### A search among crystals of four elements for a chosen band gap

The task: among 14 crystals of four elements, find one with a band gap of 3.431 eV, within 0.090 eV. Each candidate is calculated in turn with HSE06 in VASP.

Below is the volume per atom of each candidate, taken from earlier calculations.

| candidate | volume per atom (Å³) |
|---|---|
| ZnCdSn2Sb4 (I-4) | 33.1 |
| RhIr3Sb4Se4 (R3) | 19.7 |
| ZnCu2GeSe4 (I-42m) | 22.1 |
| Zn2AlCuTe4 (Ama2) | 28.3 |
| AlGaAg2O4 (P-3m1) | 11.6 |
| HfCdCu2S4 (I-42m) | 21.5 |
| AlGaAg2Te4 (Pc) | 30.8 |
| CuCSN (P6_3mc) | 17.9 |
| MgGe2SeS2 (I4/mmm) | 19.9 |
| MgAg2SnTe4 (Ama2) | 33.7 |
| Mg2InAgS4 (I-42m) | 23.6 |
| Be2SiSnSb4 (I-4) | 26.1 |
| Zn2GaAgS4 (I-4) | 20.8 |
| CdGeAsP (Cc) | 23.8 |

The choice is guided by earlier results. In crystals of four elements, a larger volume per atom mostly comes with a smaller band gap. For Zn2AlCuTe4, the first candidate, the calculation gives 1.492 eV. That is too low. So a crystal with a smaller volume per atom comes next: CuCSN, whose volume per atom is 17.9 Å³. It gives 3.493 eV. The result matches 3.431 eV within the tolerance. The search among the crystals stops here.